## Finding the biaxial strain in the (11-20) plane that gives YAlO3 (P6_3/mmc) a target mean nearest-neighbour distance

I wanted to find the biaxial strain in the (11-20) plane at which YAlO3 (P6_3/mmc) has a mean nearest-neighbour distance of 1.961 Å, give or take 0.002 Å, and used PBE in GPAW to get there. I can only run the calculations at 0, +1.5, +3 and +4.5 %, so the answer has to come from one of those settings.

My first run was at 0 %, which gives 1.951 Å. The current value is too low. I went to +3 % because stretching a crystal usually moves its atoms apart, and that run returned 1.972 Å. A linear estimate from the last two runs gives roughly +1.4 %, so the next run was at +1.5 %, the closest I can do, with 1.961 Å. That meets the target within the tolerance, after three runs.